### Screening crystals that contain boron for a target formation energy

This search covers 12 crystals that contain boron. The target is a formation energy of −0.4196 eV/atom, within 0.0500 eV/atom. PET-OMAD-S+D3(BJ) calculations in UPET 0.3.1 are run for one candidate at a time.

The volume per atom of each candidate is known from earlier calculations. The values are listed below.

```
candidate              volume per atom (Å³)
Al5BN6 (R32)                          9.287
AlGa3B4As4N4 (P-6m2)                 15.015
ScB7N8 (Amm2)                         9.655
In2BN3 (Cmc2_1)                      11.142
AlBAsN (R3m)                         12.090
InB3P2N2 (Pmm2)                      13.346
B5SbAs2P2 (I-4m2)                    13.197
AlB5N6 (P-62m)                        9.220
Al2In4B2Sb3As5 (Amm2)                23.920
AlB5P6 (P-6m2)                       16.424
InB4As2N3 (Cm)                       13.209
Al2In4B2Sb3As5 (Pm)                  23.983
```

Earlier results for crystals that contain boron show that those with a larger volume per atom mostly have a higher formation energy. This trend guides the choice of candidates.

The first candidate is AlB5N6. Its formation energy comes out as −1.1604 eV/atom. The target is higher than this result. A candidate with a larger volume per atom is therefore chosen. AlGa3B4As4N4, at 15.015 Å³, gives 0.1003 eV/atom. A straight line through the last two results puts the target at a volume per atom of about 12.625 Å³. Of the crystals left, AlBAsN comes nearest with 12.090 Å³, and it gives −0.6385 eV/atom. The target is estimated at a volume per atom of about 12.957 Å³ by a straight line through the last two points, and B5SbAs2P2, with 13.197 Å³, is the closest remaining choice. It gives −0.0629 eV/atom. The search does not find the wanted crystal. Its volume per atom is expected between 12.090 Å³ and 13.197 Å³, according to the results and the guiding rule. No untried candidate has a volume per atom in that interval. The best result so far belongs to AlBAsN, with −0.6385 eV/atom. This conclusion rests on four runs in total.